Here, r2SCAN calculations in VASP locate the share of S replaced by Se that gives CuInS2 (P-4m2) a reflectance at 589 nm of 26.96 % to within 0.08 %. Runs are possible at 0, 12.5, 62.5, 87.5 and 100 % only.

The initial setting is 87.5 %, and the result is 27.23 %. The value is too high, and a single run gives no direction, so the next run uses 12.5 %. It yields 25.93 %. By a linear estimate from the last two runs, the target lies at about 72 %. At the nearest setting, 62.5 %, the result is 26.93 %. The value falls within the tolerance of the target, which ends the search.